## How to search crystals of space group Imm2 that contain antimony for a target Young's modulus

Among 9 crystals of space group Imm2 that contain antimony, we look for one whose Young's modulus comes to 59 GPa, allowing 1 GPa either way. We calculate the Young's modulus with PET-MAD-S 1.6 in UPET 0.3.1, one crystal at a time.

The table below lists the formation energy of each candidate, known from earlier calculations.

| candidate | formation energy (eV/atom) |
|---|---|
| In5Sb3P2 | -0.26 |
| Ga2InSbAs2 | -0.32 |
| Al2Ga3Sb3P2 | -0.32 |
| Al3SbAsP | -0.49 |
| In3SbAsP | -0.30 |
| AlGa4Sb5 | -0.24 |
| AlGa2SbAs2 | -0.38 |
| GaIn2Sb3 | -0.23 |
| Ga3SbAsP | -0.35 |

When we choose among the candidates, a pattern from earlier results helps. In crystals of space group Imm2 that contain antimony, those with a higher formation energy mostly have a lower Young's modulus.

1. Our first choice is In3SbAsP, and the calculation gives 66 GPa.
2. To bring the value down, a crystal with a higher formation energy is needed. In5Sb3P2, with a formation energy of -0.26 eV/atom, gives 61 GPa.
3. Joining the last two results with a straight line points to a formation energy near -0.24 eV/atom. We choose AlGa4Sb5, whose formation energy of -0.24 eV/atom is closest, and get 70 GPa.
4. The result for AlGa4Sb5 moved away from the target, against the rule of thumb. So the formation energy is not all that matters here. We continue the search. Since the value exceeds the target, the next candidate should have a higher formation energy. The calculation for GaIn2Sb3, whose formation energy is -0.23 eV/atom, gives 60 GPa.

This falls within the tolerance, so the search is complete after four runs, and this crystal is our answer.